Among 17 crystals of three elements, we looked for one with a heat capacity at 300 K of 20.1 J/(K·mol of atoms), allowing 0.3 J/(K·mol of atoms), and evaluated the candidates one by one with PET-OMAD-S in UPET 0.3.1. For each candidate the mean nearest-neighbour distance is already known from earlier calculations:

```
candidate  structure  mean nearest-neighbour distance (Å)
YScSb2        P4/mmm                               2.9869
LiIn2Rh      Heusler                               2.7815
Y2SeS         P4/mmm                               2.7877
Al3Sb2P         P3m1                               2.5116
TaW2N3           R32                               2.1898
Ta2AlB6         R-3m                               1.9558
In2PN           P3m1                               2.2675
YRu2P2        I4/mmm                               2.4768
Si3GeO8         Immm                               1.7792
Al3InN4           Pm                               1.9156
AlNiCu2         P2/m                               2.4717
K2HgO2        I4/mmm                               2.2255
Li2ZnGe        F-43m                               2.6299
SrLiP       P6_3/mmc                               2.7356
Sc3InN         Pm-3m                               2.3902
ZrHf3N4        Pm-3m                               2.2550
ZnIn2Te4         I-4                               2.6981
```

Among crystals of three elements, a larger mean nearest-neighbour distance has mostly gone with a higher heat capacity at 300 K in earlier results, and this guides which candidate to try.

A first calculation for YRu2P2 yields a heat capacity at 300 K of 22.5 J/(K·mol of atoms).

The result exceeds the target, so the next choice was TaW2N3, with its smaller mean nearest-neighbour distance of 2.1898 Å. It gives 20.2 J/(K·mol of atoms).

This lies within the tolerance around the target of 20.1 J/(K·mol of atoms), so this crystal is the one sought, found after two runs.